For Si (diamond), we vary the share of Si replaced by Ge until the transverse speed of sound matches 3.217 km/s within 0.070 km/s. All runs use AM05 in VASP. The available settings are limited to 0, 12.5, 62.5, 87.5 and 100 %.

Our starting point is 12.5 %, with a result of 4.707 km/s. The value exceeds the target. To find the direction, we run a second calculation at 62.5 %, which gives 3.588 km/s. A straight line through the last two runs reaches the target at about 79 %. The nearest available setting is 87.5 %, which gives 3.176 km/s. This value is within the tolerance, which ends the search.